Which of 10 crystals of space group Pm-3m that contain carbon has a degree of spin polarisation near the Fermi level of 56 %, within 1 %, is examined here with PBE in VASP, the degree of spin polarisation near the Fermi level being calculated for one candidate at a time. Earlier calculations provide the mean nearest-neighbour distance for each candidate, as summarized below.

| candidate | mean nearest-neighbour distance (Å) |
|---|---|
| Mn3GeC | 2.0518 |
| Mn3SnC | 2.1056 |
| Mn3ZnC | 2.0949 |
| Co3PbC | 2.1119 |
| LiCo3C | 2.0149 |
| MgCo3C | 2.0418 |
| LiNi3C | 2.0341 |
| Mn3AlC | 2.0574 |
| Co3SnC | 2.0804 |
| Gd3TiC | 2.7107 |

In earlier results for crystals of space group Pm-3m that contain carbon, crystals with a larger mean nearest-neighbour distance were mostly found to have a lower degree of spin polarisation near the Fermi level, and this was taken into account in choosing the next candidate. The first candidate is Mn3AlC, for which a degree of spin polarisation near the Fermi level of 42 % is obtained. The value is too low, and LiCo3C, having a smaller mean nearest-neighbour distance of 2.0149 Å, is therefore examined. It gives 81 %. Linear estimation based on the previous two results points to a mean nearest-neighbour distance of about 2.0421 Å. Accordingly, MgCo3C, with 2.0418 Å, is calculated next, giving 57 %. This crystal meets the target within the tolerance and is thus the one being looked for.